A band gap of 2.00 eV, within 0.10 eV, is the target. The 11 candidates are crystals that contain germanium, and each is calculated individually with LDA in PySCF. Before these calculations, all structures were relaxed with PBE.

For all candidates, the mean atomic mass is known in advance. It is listed in the following table.

```
candidate            mean atomic mass (u)
Si2GeN4 (P2_1/m)                       26
GeSn2Pb (P3m1)                        129
WSiGe (I4mm)                           95
Ge2SnTe2S (Cm)                         92
Li4GeO4 (Cmcm)                         18
Si7Ge (P-43m)                          34
WMoSi3Ge (P4mm)                        73
LaGeSn (I-4m2)                        110
HfGeO4 (P-4m2)                         53
Mn2CoCuGeSn (P-6m2)                    71
CsGeCl3 (R3m)                          62
```

Earlier results for crystals that contain germanium show that those with a higher mean atomic mass mostly have a smaller band gap. This guides the choice of candidates.

1. The first calculation is for LaGeSn. It yields a band gap of 0.00 eV.
2. A result that is too low calls for a lower mean atomic mass. The candidate CsGeCl3 has 62 u. It yields 1.95 eV.

The result meets the target of 2.00 eV within the tolerance. This crystal is the one sought, and the search ends after two runs.